Adjusting the in-plane stress of ScInN2 (R-3m) by biaxial strain in the (0001) plane

The biaxial strain in the (0001) plane is varied until the in-plane stress of ScInN2 (R-3m) equals 7.15 GPa to within 0.80 GPa. Each run is a calculation with LAK in VASP. Calculations are available only at the following settings: -2, -1, +1 and +2 %.

Starting at +1 %, the value obtained is 4.69 GPa.

The present value is too low. As more stretching needs more tensile stress, the appropriate next setting is +2 %. The calculation at this setting gives 8.50 GPa.

The target of 7.15 GPa lies between the results for +1 % and +2 %, which are neighbouring settings, but neither result is within the tolerance. The closer of the two is +2 %, with 8.50 GPa. Linear interpolation between the two results places the target at about +1.6 %.